Searching crystals that contain sulfur for a crystal with the wanted minimum direct gap

Which of 15 crystals that contain sulfur has a minimum direct gap of 4.31 eV, to within 0.10 eV? I answer it with rev-vdW-DF2 in Quantum ESPRESSO, one candidate after another.

The table below lists the volume per atom of each candidate from earlier calculations.

| candidate | structure | volume per atom (Å³) |
|---|---|---|
| ZrHf2S6 | P-3m1 | 22.3 |
| Zr2Sn3Se5S5 | P3m1 | 24.5 |
| ZnPbS2 | R3m | 26.1 |
| Pb3SO6 | P2_1/m | 16.7 |
| GeS | R3m | 20.4 |
| Pb2SeS | R-3m | 27.9 |
| W3MoS8 | Imm2 | 18.0 |
| WMoTe2S2 | P3m1 | 21.6 |
| Pb8Se5S3 | Pm | 28.3 |
| H2S | P4_2nm | 14.5 |
| SiS2 | Ibam | 24.3 |
| Ga2SeS | P-6m2 | 23.3 |
| Sb2S3 | P-3m1 | 24.9 |
| Hf2PtSn2S10 | P3m1 | 21.8 |
| ZrHfS4 | P-3m1 | 22.4 |

Among crystals that contain sulfur, a larger volume per atom mostly goes with a smaller minimum direct gap, according to earlier results. That guides which candidate I try.

The first candidate is Zr2Sn3Se5S5, with a minimum direct gap of 0.96 eV. The result falls short, so a crystal with a smaller volume per atom comes next. For H2S (14.5 Å³) I get 4.31 eV. It falls within the tolerance, so this crystal is the one, found after two runs.